To find which of 12 crystals that contain zinc comes within 0.09 eV of a minimum direct gap of 2.26 eV, I ran HSE06 in VASP 6.6.1 for one candidate at a time.

Previous calculations provide the volume per atom for all candidates, as follows:

| candidate | structure | volume per atom (Å³) |
|---|---|---|
| Sc4ZnAs4S | R3m | 26.83 |
| ZnBeTe2 | Pmc2_1 | 25.48 |
| ZnS | rock salt | 16.32 |
| Zn2AlPN4 | I-4 | 10.38 |
| ZnS | wurtzite | 20.00 |
| Zn4CdSe3S2 | R3m | 22.92 |
| ZnHg2PbTe4 | R3m | 36.39 |
| ZnPb4Te5 | C2/m | 32.67 |
| ZnSiSbP | I2_12_12_1 | 23.03 |
| ZnHgPbSe3 | P3m1 | 30.28 |
| ZnO | wurtzite | 12.04 |
| ZnHgS2 | R3m | 22.84 |

For crystals that contain zinc, earlier results show a smaller minimum direct gap mostly in those with a larger volume per atom. The search follows this. ZnPb4Te5 comes first. The calculation gives 1.12 eV. That is too low, so the next candidate has a smaller volume per atom: ZnBeTe2, at 25.48 Å³. It gives 2.72 eV. A linear estimate through the last two results puts the volume per atom at about 27.55 Å³. The nearest remaining crystal, Sc4ZnAs4S at 26.83 Å³, gives 2.07 eV. No crystal was found. Given the results so far and the rule that set the order of the search, the window for the volume per atom is 25.48 Å³ to 26.83 Å³. None of the remaining candidates lies in that window. The closest result: Sc4ZnAs4S, with 2.07 eV.